### Search for a specified elastic constant C13 in crystals that contain silver

The aim is to find, among 11 crystals that contain silver, one whose elastic constant C13 equals 102.64 GPa within 3.00 GPa. Candidates are calculated one at a time with PET-OMat-S, using UPET 0.3.1. The formation energy of each candidate is known from earlier calculations and is listed below.

| candidate | structure | formation energy (eV/atom) |
|---|---|---|
| Ag2AuSb | P3m1 | 0.1093 |
| Ti2Nb2Cu5Ag | P4mm | 0.0384 |
| LiAgCl2 | P3m1 | -1.2800 |
| CrAgTe2 | P-3m1 | -0.1308 |
| Ag2AuSn | P-6m2 | 0.0415 |
| Ag2Au3Bi | R32 | 0.0181 |
| GaCu3Ag3Sb | R3m | 0.1201 |
| In2AgAsSe2 | I-4m2 | -0.3560 |
| CoAg | P4/nmm | 0.2198 |
| TiCuAg | P3m1 | 0.0920 |
| CuAgSn | I4/mmm | 0.0237 |

The choice of candidates follows a trend from earlier results for crystals that contain silver: a higher formation energy mostly comes with a higher elastic constant C13.

For LiAgCl2, the first candidate, the elastic constant C13 comes out as 22.49 GPa.

Since the result falls short of the target, the next candidate has a higher formation energy. This is Ag2AuSn (0.0415 eV/atom), which gives 51.18 GPa.

This is below the target, so a crystal with a higher formation energy is next: CoAg, with 0.2198 eV/atom. It gives 103.83 GPa.

With a result matching 102.64 GPa, this crystal is the one sought, identified after three runs.